### Selecting among crystals that contain carbon by density

The task is to find, among 8 crystals that contain carbon, a crystal with a density of 6.936 g/cm³. The tolerance is 0.200 g/cm³. The calculations use MACE-MPA-0 in MACE 0.3.16, one candidate at a time. The mean atomic mass of all candidates is already available. It is listed below.

| candidate | structure | mean atomic mass (u) |
|---|---|---|
| CeCO | C2/m | 56 |
| Ta2NbVC2 | P3m1 | 88 |
| ScZnInC2 | P-4m2 | 50 |
| Ti6ZnAlC2 | P4/mmm | 40 |
| TaV3C4 | Pm-3m | 48 |
| Si2GeC3 | P6_3mc | 27 |
| Sc2Hf3PC4 | R3m | 70 |
| HfNbC2 | P-3m1 | 74 |

We use a rule from earlier results for crystals that contain carbon. In these crystals, the density mostly rises with the mean atomic mass. So a higher mean atomic mass points to a higher density.

The first crystal tried is ScZnInC2. The result is 5.382 g/cm³.

The value lies below the target. So the next candidate should have a higher mean atomic mass. We take CeCO, whose mean atomic mass is 56 u. The result is 6.165 g/cm³.

This result is too low. A crystal with a higher mean atomic mass is tried next. That is Sc2Hf3PC4, with a mean atomic mass of 70 u. It gives 8.533 g/cm³.

The guiding rule and the results so far point to a mean atomic mass between 56 u and 70 u. Among the untried candidates, none falls in this interval. The search therefore ends here. Of all the results, CeCO's value of 6.165 g/cm³ came closest.